**The strain along [100] under uniaxial stress at which BiSI (Pnma) reaches a given band gap**

At which strain along [100] under uniaxial stress does the band gap of BiSI (Pnma) reach 2.060 eV, within 0.004 eV? Calculations with r2SCAN+D3(BJ) in VASP answer this. Only a discrete set of settings can be examined here, namely -4.5, -3, -1.5 and 0 %.

At 0 %, the starting point, the result is 2.109 eV.
The first run used a setting at one end of the available range, and its value came out too high. Only the settings on one side of it therefore remain, and the next is −3 %, which gives 2.058 eV.
That is within the tolerance, and the search stops here.
Between the runs, interpolation puts the point where the value is exactly 2.060 eV at about −2.88 %.